### Screening crystals that contain copper for a given elastic constant C13

Target: an elastic constant C13 of 69.9 GPa, within 5.0 GPa, among 10 crystals that contain copper. Candidates are computed one by one using PET-OMAD-S in UPET. From earlier calculations, the candidates have the following formation energies:

```
candidate           formation energy (eV/atom)
CuRu3 (P-6m2)                           0.1349
Cs2AlCuCl6 (P-3m1)                     -1.5833
TaCu (R-3m)                             0.2591
TiAl4Cu (P4/nmm)                        0.0582
K3Cu3As2 (R-3m)                        -0.2619
CuAgRu (I4mm)                           0.3818
ZnCuAgSiSe4 (I-4)                      -0.3463
Al6CuAg (P4/mmm)                       -0.0003
Cu2HgBr4 (I-42m)                       -0.4379
Cu2AgIr (P3m1)                          0.1730
```

Among crystals that contain copper, a higher formation energy has mostly gone with a higher elastic constant C13 in earlier results. The choice follows this. Starting with Cs2AlCuCl6, the elastic constant C13 comes out as 5.1 GPa. Since the value is too low, we pick Cu2HgBr4 with its higher formation energy (-0.4379 eV/atom) and obtain 13.8 GPa. Below the target, hence CuRu3 next, whose formation energy of 0.1349 eV/atom is higher. Result: 154.0 GPa. A linear estimate from the last two results points to a formation energy near -0.2087 eV/atom, so we take K3Cu3As2 (-0.2619 eV/atom), the nearest remaining, and get 18.6 GPa. A straight line through the last two results puts the target at a formation energy of about -0.1116 eV/atom. Closest among those left is Al6CuAg (-0.0003 eV/atom), which gives 67.0 GPa. That is within tolerance. This crystal is the one looked for, and the search ends.